The target is a lattice parameter c of 6.1897 Å for ZrTiPd2Sn2 (P-4m2), with a tolerance of 0.0060 Å. We vary the pressure and compute each setting with PET-MAD-S 1.6 in UPET 0.3.1. Runs are possible only at 0, 2, 4 and 6 GPa, and the search therefore stays within this set.

We start at 4 GPa and obtain 6.2074 Å.

So far the value is too high. We know that pressure usually shortens the lattice parameters. The next run therefore uses 6 GPa and returns 6.1781 Å. Between the adjacent settings 4 GPa and 6 GPa the result passes the target of 6.1897 Å, but neither value is close enough. The best available is 6 GPa, which gives 6.1781 Å. A linear estimate puts the target at about 5.2 GPa.